### Adjusting the pressure to set the density of WMoS4 (Pmma)

Using r2SCAN+rVV10 in the unnamed code, we look for the pressure that gives WMoS4 (Pmma) a density of 6.488 g/cm³, within 0.020 g/cm³. Calculations are available only at the following settings: 0, 1, 2, 3 and 4 GPa.

Starting at 0 GPa, we find 6.238 g/cm³. The value so far is too low. Since pressure raises the density, the next setting lies on the side that corrects this, and it is 1 GPa. It gives 6.372 g/cm³. A straight line through the last two runs reaches the target at about 1.9 GPa. The nearest setting available is 2 GPa, which gives 6.483 g/cm³. That is within the tolerance, and the search stops here.

The table below lists every run described above, in the order in which it was made.

```
pressure (GPa)  density (g/cm³)
0                         6.238
1                         6.372
2                         6.483
```